# Young's modulus among crystals of space group P4/mmm

Among 11 crystals of space group P4/mmm, one is sought whose Young's modulus equals 424.98 GPa, to within 20.00 GPa. Candidates are calculated one after another with PBEsol, using Quantum ESPRESSO. Previous calculations have established the volume per atom of each candidate, and these values are summarized in the table.

| candidate | volume per atom (Å³) |
|---|---|
| RuOsSi2 | 12.5 |
| GeSnSe2 | 24.0 |
| K2HF | 19.6 |
| Mg2ZrTiO6 | 12.3 |
| SrFeO2 | 12.8 |
| IrRu | 13.7 |
| HfTiN2 | 10.5 |
| ScZrN2 | 11.4 |
| TiGa | 15.1 |
| Ca2TeS | 27.0 |
| RbK2AuO | 29.4 |

For crystals of space group P4/mmm, the Young's modulus has been found in most cases to decrease as the volume per atom increases, which informs the selection of the next candidate.

The first candidate is RbK2AuO, and its Young's modulus comes out at 29.98 GPa.

As the result is too low, TiGa is chosen next, its volume per atom of 15.1 Å³ being smaller. It produces 189.44 GPa.

Since the value falls short of the target, the search turns to a crystal with a smaller volume per atom, namely HfTiN2 (10.5 Å³). The result is 458.22 GPa.

A straight line through the last two results places the target at a volume per atom of about 11.1 Å³. Among the remaining candidates, ScZrN2 comes nearest, with 11.4 Å³, and gives 433.12 GPa.

This crystal is therefore the one sought, and the search concludes.